The aim is to find, among 9 crystals of space group P6/mmm, one with a mean nearest-neighbour distance of 2.15 Å, within 0.02 Å. Candidates are calculated one after the other with MACE-MPA-0 in MACE. Known beforehand for all candidates is the mean atomic mass, given here:

```
candidate  mean atomic mass (u)
CaZn5                        61
YB2                          37
ScMn6Ge6                     62
CeIr5                       184
YGa5                         73
VB2                          24
YMn6Ge6                      66
YIr3B2                      115
MgGa6Ir6                    123
```

Previous results on crystals of space group P6/mmm indicate that the mean nearest-neighbour distance is mostly larger when the mean atomic mass is higher. This trend directs the search.

The first candidate is CeIr5. Its mean nearest-neighbour distance comes out as 2.73 Å.

The value is too high. The candidate YMn6Ge6 has a lower mean atomic mass, 66 u, and its result is 2.56 Å.

This is too high, so the next candidate has a lower mean atomic mass: YB2, with 37 u. It gives 2.16 Å.

The search ends with this crystal.